Here it is shown how the pressure can be found at which the density of AlGa2In3N6 (Cm) equals 6.18 g/cm³ to within 0.02 g/cm³. Each run is a calculation with SevenNet-l3i5 in SevenNet 0.13.0. For this question, the settings at which runs can be carried out are 0, 4, 8 and 12 GPa, and no others.

At 0 GPa, the first run gives 6.04 g/cm³. So far the result is too low. It is known that pressure raises the density. Accordingly, 8 GPa is tried next, and 6.34 g/cm³ is obtained. A straight line through the last two runs reaches the target at about 3.7 GPa. The nearest setting available is 4 GPa, where 6.19 g/cm³ is obtained. The difference from the target, 6.18 g/cm³, is now within the tolerance, so the search can be ended.